Finding the biaxial strain in the (110) plane that gives Si5Ge3 (P-43m) a chosen mean nearest-neighbour distance

The task is to find the biaxial strain in the (110) plane at which Si5Ge3 (P-43m) has a mean nearest-neighbour distance of 2.35 Å, to within 0.01 Å. The calculations use PET-OMat-S in UPET 0.3.1. Only the following settings are available for runs: -3, -2, -1 and 0 %.

The run at -2 % comes first and gives 2.37 Å. Our current result is too high. We know that stretching a crystal usually moves its atoms apart, and this tells us to move to -3 %. There the value is 2.35 Å. This result is close enough to the target of 2.35 Å, and we stop here after two runs.